We seek, among 9 crystals that contain germanium, a crystal with a minimum direct gap of 0.956 eV to within 0.060 eV. Each candidate is calculated in turn with rev-vdW-DF2, using Quantum ESPRESSO 7.5. The table below gives the mean nearest-neighbour distance of every candidate, taken from earlier calculations.

```
candidate,mean nearest-neighbour distance (Å)
GePb5O8 (P-1),2.0643
MgGe3O4 (Amm2),1.9907
Y2Ge2O5 (P-3m1),2.2944
GeSnO2 (Pmc2_1),1.9905
GaGe2BiS5 (P3m1),2.6254
Ge2Sn3Se5S5 (P3m1),2.5969
GeS (Cmcm),2.3880
GeBiTe3 (R-3),2.7003
Ge2Bi2Te5 (R3m),2.9818
```

Earlier results for crystals that contain germanium show that those with a larger mean nearest-neighbour distance mostly have a smaller minimum direct gap. This guides the choice among the candidates.

The first candidate is GeSnO2, whose minimum direct gap comes out as 1.749 eV. Since the result exceeds the target, we turn to a larger mean nearest-neighbour distance and take GeS, with 2.3880 Å, which gives 0.951 eV. The value lies within the tolerance, so this is the crystal the search was meant to find.